We have 14 films that contain manganese. We want one with a maximum atomic spin moment of 2.013 μB, give or take 0.100 μB. Each candidate is calculated separately with PBEsol in GPAW. Earlier calculations already give the mean nearest-neighbour distance for each candidate. The table shows them.

| candidate | crystal structure | film | mean nearest-neighbour distance (Å) |
|---|---|---|---|
| LaMnSi(100) | P4/nmm | 8.0 Å | 2.48 |
| MnFeNiPd(110) | P4mm | 5.7 Å | 2.47 |
| Mn2SiGe(100) | P2_1 | 13.7 Å | 2.34 |
| MnZn(110) | CsCl type | 8.3 Å | 2.56 |
| Mn2CuSn(100) | Ama2 | 8.6 Å | 2.56 |
| MnP(100) | – | 8 Å, P at the surface | 2.26 |
| MnAs(100) | Pnma | 10.8 Å | 2.39 |
| VMnSi2(100) | P2_1 | 4.6 Å | 2.22 |
| MnS2(001) | Fd-3m | 7.0 Å | 2.23 |
| MnCd2S3(010) | Imm2 | 18.1 Å | 2.41 |
| MnGe(001) | P2_13 | 7.0 Å | 2.41 |
| MnCdTe2(11-20) | P-3m1 | 4.1 Å | 2.83 |
| MnTe2(001) | Pa-3 | 12.6 Å | 2.57 |
| VMnO4(100) | Cmmm | 6.3 Å | 1.81 |

Earlier results for films that contain manganese show a trend. Those with a larger mean nearest-neighbour distance mostly have a larger maximum atomic spin moment. We use this to guide the choice.

We calculate Mn2CuSn(100) first and get 3.186 μB. That is too high. So we want a crystal whose mean nearest-neighbour distance is smaller. We take Mn2SiGe(100), with a mean nearest-neighbour distance of 2.34 Å. It gives 2.701 μB. Too high. We move to VMnSi2(100), whose mean nearest-neighbour distance is smaller at 2.22 Å. That gives 0.000 μB. Fit a line through the two latest results. It suggests a mean nearest-neighbour distance of roughly 2.31 Å. Among the rest, MnP(100) is closest with 2.26 Å. That gives 2.064 μB. This meets 2.013 μB within the tolerance. So the search has found its crystal.